The question here is which share of Sc replaced by Al gives Sc3InO6 (R3) a volume per atom of 9.462 Å³, within 0.100 Å³. I calculated it with PBEsol in VASP. Runs are possible at 0, 33.3, 66.7 and 100 % and at no other settings.

I started at 0 %, which gives 11.885 Å³.

Since the starting setting was already an extreme one and the result was too high, I could only move in one direction. The next run, with 33.3 %, gives 10.998 Å³.

From a linear estimate over the last two runs, the target should be near 91 %. The nearest setting I can use is 100 %: 9.479 Å³.

That is within the tolerance, so the search ends here.